# Finding the strain along [11-20] under uniaxial stress that gives Si5GeC6 (P3m1) the wanted volume per atom

Question: which strain along [11-20] under uniaxial stress brings the volume per atom of Si5GeC6 (P3m1) to 10.38 Å³, within 0.02 Å³? We use LDA calculations in VASP to find out. The available settings are -3, -1.5, 0, +1.5 and +3 %. No other values can be used.

Run 1 is at 0 %. We get 10.50 Å³. The value so far is too high. Since stretching a crystal usually gives it more volume, we move to -3 %. It gives 10.27 Å³. From the last two runs, a straight line points to about -1.6 %. We use -1.5 %, the nearest available setting. The result is 10.39 Å³. This is within the tolerance, so the search ends.

All runs are collected in the following table, in the order in which they were made.

| strain (%) | volume per atom (Å³) |
|---|---|
| 0 | 10.50 |
| -3 | 10.27 |
| -1.5 | 10.39 |